## Biaxial strain in the (010) plane as a control parameter for the density of Ti4Pb2O9F2 (C2/m)

This section determines which biaxial strain in the (010) plane brings the density of Ti4Pb2O9F2 (C2/m) to 6.334 g/cm³ within 0.020 g/cm³, using r2SCAN in VASP 6.6.1. Calculations are available only at -2, -1, 0, +1 and +2 %.

At 0 %, the starting point, the value is 6.168 g/cm³.

So far the value is too low. It is known that stretching a crystal usually lowers its density. The next run accordingly used -1 % and obtained 6.248 g/cm³.

A straight line through the last two runs reaches the target at about -2.1 %. The nearest available setting is -2 %, which gives 6.332 g/cm³.

This satisfies the tolerance around the target 6.334 g/cm³, and the search concludes after three runs.